**Pressure and the lattice parameter a of HfTiO4 (R-3m)**

Search for the pressure that brings the lattice parameter a of HfTiO4 (R-3m) to 3.471 Å, within 0.004 Å. The values are calculated with PBEsol in VASP 6.6.1. The calculations can be done at 0, 5, 10, 15 and 20 GPa and at no other setting.

At 0 GPa, the first run gives 3.491 Å. Because pressure usually shortens the lattice parameters and the current value is too high, the next setting to try is 5 GPa. This yields 3.471 Å. The tolerance is met. The search stops here.